Which of the crystals of two elements has the wanted band gap

Goal: among 13 crystals of two elements, find one whose band gap is 0.390 eV within 0.020 eV. Calculations use GFN1-xTB in tblite 0.8.0, one crystal at a time. The structures were relaxed beforehand with PBE.

Known values of the mean atomic mass for the candidates:

<table>
<tr><th>candidate</th><th>mean atomic mass (u)</th></tr>
<tr><td>Si6Ge (R3m)</td><td>34.4</td></tr>
<tr><td>SiC (Cm)</td><td>20.0</td></tr>
<tr><td>Si9Ge5 (R3m)</td><td>44.0</td></tr>
<tr><td>Si3Ge5 (Cm)</td><td>55.9</td></tr>
<tr><td>Si3N4 (I-43d)</td><td>20.0</td></tr>
<tr><td>Si9Ge (R3m)</td><td>32.5</td></tr>
<tr><td>Si7Ge3 (R3m)</td><td>41.4</td></tr>
<tr><td>Si13Ge3 (Pm)</td><td>36.4</td></tr>
<tr><td>SiGe11 (P3m1)</td><td>68.9</td></tr>
<tr><td>Si13Ge (R3m)</td><td>31.3</td></tr>
<tr><td>Si3Ge2 (R3m)</td><td>45.9</td></tr>
<tr><td>Si9Pb (R3m)</td><td>46.0</td></tr>
<tr><td>Si7Ge9 (P3m1)</td><td>53.1</td></tr>
</table>

We use a trend from earlier results for crystals of two elements: where the mean atomic mass is higher, the band gap is mostly smaller.

First candidate: Si6Ge, with 0.328 eV. Below target. Si9Ge has a lower mean atomic mass, 32.5 u, and gives 0.385 eV. This is the crystal we wanted. We stop here.